For GaP (zinc blende), the question is which thickness of a film with (110) faces gives a band gap of 2.01 eV, with a tolerance of 0.04 eV. The runs use PBE in GPAW. Calculations are available only at 3.9, 7.8, 11.7 and 15.6 Å.

At 7.8 Å, the first calculation gives 1.35 eV. This is below the target. One run does not show which way to go, so a second run is made at 3.9 Å. It gives 1.98 eV. Since the value is now within the tolerance, no further runs are needed. The search took two runs in all.